We search for the biaxial strain in the (0001) plane that gives BN (P-6m2) a minimum direct gap of 5.67 eV within 0.01 eV. The minimum direct gap is calculated with HSE06 in VASP 6.6.1. Structure relaxation had been done separately with rev-vdW-DF2. Only the settings -1, 0, +1 and +2 % are available for calculation.

The first run, at 0 %, gives 5.84 eV. This is above the target. Since one run gives no direction, a second is made at +1 %. The result is 5.76 eV. A straight line through the last two runs reaches the target at about +2.1 %. The nearest available setting is +2 %, which gives 5.67 eV. This result matches the target of 5.67 eV within the tolerance. The search ends here, after three runs.